Among 10 crystals of four elements, a crystal with a density of 4.6 g/cm³ ± 0.3 g/cm³ is sought. Candidates are calculated one after another using VASP at the r2SCAN level. The mean atomic mass of each candidate is already known and is listed below.

| candidate | structure | mean atomic mass (u) |
|---|---|---|
| Y4Pt4Ge3Sn | P-43m | 122.71 |
| ZnAl2GeN4 | Pm | 31.00 |
| AlGaIn2N4 | Cmmm | 47.80 |
| Pt2Ir2SiGe3 | Pm | 127.57 |
| SiSbAsO7 | P6_3 | 33.68 |
| K2AgSbS4 | Fddd | 54.51 |
| TaAlRhRu | P4mm | 102.98 |
| Ba3Nb2SnO9 | P-3m1 | 57.37 |
| Ba2WTeO8 | I-4 | 59.51 |
| ScGaIn2N4 | R3m | 50.04 |

Among crystals of four elements, a higher mean atomic mass has mostly been found together with a higher density in earlier results, and the search is guided accordingly.

ScGaIn2N4 was calculated first and yielded 7.2 g/cm³. As the last result is too high, ZnAl2GeN4, with a lower mean atomic mass (31.00 u), was calculated next and gave 4.7 g/cm³. The value falls within the tolerance, so the search was stopped at this crystal.